Which biaxial strain in the (010) plane brings the density of ScAlO3 (Pnma) to 4.16 g/cm³, within 0.01 g/cm³? Calculations with rigid-ion Morse in LAMMPS 22 Jul 2025 can answer this. Calculations can only be run at the following settings: -1.5, -0.75, 0, +0.75 and +1.5 %.

At 0 %, the calculation gives 4.20 g/cm³. Because stretching a crystal usually lowers its density, and the current value is too high, the appropriate next step is +1.5 %. The run there gives 4.14 g/cm³. Linearly, the target would be reached at about +1.00 %. The nearest setting available is +0.75 %, and it yields 4.17 g/cm³. This lies within the tolerance, so the search ends here.

All of the runs discussed so far are collected in the following table, in the sequence in which they were performed.

```
strain (%)  density (g/cm³)
0                      4.20
1.5                    4.14
0.75                   4.17
```